Screening crystals that contain tungsten for a chosen value of elastic constant C12

Among 10 crystals that contain tungsten, we look for one whose elastic constant C12 is 63.0 GPa, allowing 1.0 GPa. Each candidate's elastic constant C12 is calculated in turn using optB88-vdW in CP2K. Earlier calculations provide the formation energy for each of the candidates, which we collect in the table below.

\begin{tabular}{lr}
\hline
candidate & formation energy (eV/atom) \\
\hline
NbWMo2S8 (P-6m2) & -1.145 \\
ZrWTe2S2 (P-6m2) & -0.693 \\
WMoTe2Se2 (P-6m2) & -0.333 \\
WSnSe2S2 (P3m1) & -0.339 \\
WMoSe2S2 (P3m1) & -0.840 \\
NbWSe2S2 (P3m1) & -0.936 \\
ReWSe2S2 (P-6m2) & -0.537 \\
NbWTe2Se2 (P3m1) & -0.414 \\
WMoSe4 (P-6m2) & -0.593 \\
WTeS (P6\_3mc) & -0.441 \\
\hline
\end{tabular}

For crystals that contain tungsten, earlier results indicate that the formation energy and the elastic constant C12 mostly move in opposite directions, with a higher formation energy going with a lower elastic constant C12. We let this guide the search.

The search starts with WMoSe4, for which the result is 41.3 GPa. As this falls short, the next choice is NbWSe2S2, whose formation energy of −0.936 eV/atom is lower, and its result is 52.6 GPa. That is too low, so the next candidate should have a lower formation energy: NbWMo2S8, with −1.145 eV/atom, which gives 63.0 GPa. This is the crystal we were looking for, so the search ends here after three runs.